**Searching crystals that contain tellurium for a crystal with a given volume per atom**

Our aim is a crystal with a volume per atom of 23.63 Å³, within 0.30 Å³, among 11 crystals that contain tellurium. We calculate candidates one after the other with r2SCAN+rVV10 in the unnamed code.

We already know the mean atomic mass of all candidates, as the following table shows.

| candidate | structure | mean atomic mass (u) |
|---|---|---|
| Mo3Te5Se | R3 | 112 |
| LaBiTe2O | P4/nmm | 124 |
| Ge2TeSe2S | P3m1 | 77 |
| Mo2Te3Se | P3m1 | 109 |
| VSnTe4 | P2/m | 113 |
| YGa3GeTe7 | P3m1 | 105 |
| Ga2TeSe2 | R-3m | 85 |
| Pb6Te3Se2S | Pmm2 | 151 |
| As2Te3 | C2/m | 107 |
| ZrSnTe4 | P-3m1 | 120 |
| W3Te5O | Cm | 134 |

The choice follows a trend from earlier results for crystals that contain tellurium: where the mean atomic mass is higher, the volume per atom is mostly larger.

1. The search begins with As2Te3. Its volume per atom is 29.19 Å³.
2. To bring the value down, we take Ge2TeSe2S, a crystal with a lower mean atomic mass of 77 u. The result is 23.26 Å³.
3. A linear estimate from the last two results suggests a mean atomic mass of roughly 79 u. The closest remaining candidate is Ga2TeSe2, with 85 u, whose calculation yielded 23.57 Å³.

This crystal meets the criterion, and the search closes.